I go through 16 crystals that contain sulfur one by one, calculating the band gap with TASK in GPAW, until one is within 0.10 eV of 1.62 eV. The structures were relaxed beforehand with HSE06, not with the method used here. The mean atomic mass is already known for every candidate:

| candidate | structure | mean atomic mass (u) |
|---|---|---|
| Cd2Ag4GeSnS8 | Pm | 69.01 |
| ScCuS2 | I-42d | 43.16 |
| CdCu2GeSe2S2 | C2 | 66.77 |
| In2CuAgS4 | I-4 | 66.16 |
| AlGaTeS2 | Cc | 57.69 |
| GaInS2 | R3m | 62.17 |
| YAgS2 | P-42_1m | 65.22 |
| GaAuS2 | I-42d | 82.70 |
| MgS | rock salt | 28.18 |
| SnS2 | I-42d | 60.94 |
| Mg2TeS | Cm | 52.07 |
| MnCu2SiS4 | Pmn2_1 | 42.29 |
| CdCu2SnS4 | I-42m | 60.81 |
| SnS2 | Fd-3m | 60.94 |
| AlCd2AgS4 | I-42m | 60.99 |
| CuAgSb2S4 | Pmn2_1 | 67.90 |

For crystals that contain sulfur, earlier results suggest that the band gap is mostly smaller where the mean atomic mass is higher. I pick candidates on that basis.

First candidate: MnCu2SiS4. Its band gap comes out as 1.94 eV. Above target, so I go to ScCuS2, with a higher mean atomic mass of 43.16 u, and get 1.63 eV. It matches 1.62 eV within the tolerance, so this is the crystal I wanted.